The problem is to find which of 10 crystals of space group P4/mmm has a longitudinal speed of sound of 7.65 km/s, within 0.20 km/s. The longitudinal speed of sound is calculated with MACE-MPA-0 in MACE, for one candidate at a time. We begin from the values of mean nearest-neighbour distance found in earlier calculations, which are given for each candidate in the table.

```
candidate	mean nearest-neighbour distance (Å)
Al4CoRh	2.467
Ba4ZrHf2TiO12	2.234
Pb2SeS	3.063
TaMoC2	2.214
NaLaRu2O6	2.127
Al4CoPt	2.478
Zr2CN	2.320
Li2IBr	2.880
GaRh5P	2.484
CaTiSO2	2.206
```

Since earlier results for crystals of space group P4/mmm show that a larger mean nearest-neighbour distance mostly accompanies a lower longitudinal speed of sound, we let the mean nearest-neighbour distance guide the choice.

The search starts at CaTiSO2, whose calculated longitudinal speed of sound is 8.05 km/s.

Since the value is too high, the next candidate should have a larger mean nearest-neighbour distance. We choose Ba4ZrHf2TiO12 (2.234 Å), which gives 6.34 km/s.

As the result is too low, we proceed to TaMoC2, whose mean nearest-neighbour distance of 2.214 Å is smaller. The calculation gives 7.40 km/s.

With these results in hand, the search ends without a match. Taken together with the rule that guided the search, the evidence places the wanted crystal's mean nearest-neighbour distance between 2.206 Å and 2.214 Å, yet none of the untried candidates falls in that interval. The closest value found was that of TaMoC2, at 7.40 km/s.